Which of 12 crystals that contain bismuth has an effective electron mass of 0.46 mₑ within 0.05 mₑ? Effective electron mass is calculated one candidate at a time with r2SCAN+D3(BJ) in the unnamed code.

Each candidate's band gap is already known from earlier calculations:

```
candidate,band gap (eV)
MgBi2O6 (C2/m),0.446
Bi3SbTe3Se3 (Cm),0.412
MgBiSbO6 (P4_2nm),0.839
BiTeBr (Pnma),1.485
Bi3SbTe6 (Cm),0.593
BiSeBr (Pnma),1.908
Bi4Te3S3 (P2/m),0.436
SrAgBiSe3 (P2_1/m),1.221
Hg3Bi2S2Cl8 (C2/m),3.396
SiBiTe3 (R-3),1.051
Bi4Sb2Te9 (C2/m),0.604
KZr2BiO6 (C2/m),3.353
```

The search is guided by earlier results for crystals that contain bismuth: where the band gap is larger, the effective electron mass is mostly larger as well.

1. Bi3SbTe3Se3 first. Its effective electron mass comes out as 0.13 mₑ.
2. Since the target is undershot, the next candidate is SrAgBiSe3, whose band gap is larger at 1.221 eV, and it returns 0.28 mₑ.
3. The last two results, joined linearly, point to a band gap of about 2.192 eV. Of those left, BiSeBr is closest (1.908 eV). Result 0.33 mₑ.
4. Below the target, so a larger band gap is tried next. KZr2BiO6, at 3.353 eV, gives 1.40 mₑ.

Search ended without a match after four runs. The results so far and the search rule place the wanted band gap between 1.908 eV and 3.353 eV, but no untried candidate falls in that range. Closest result: BiSeBr, with 0.33 mₑ.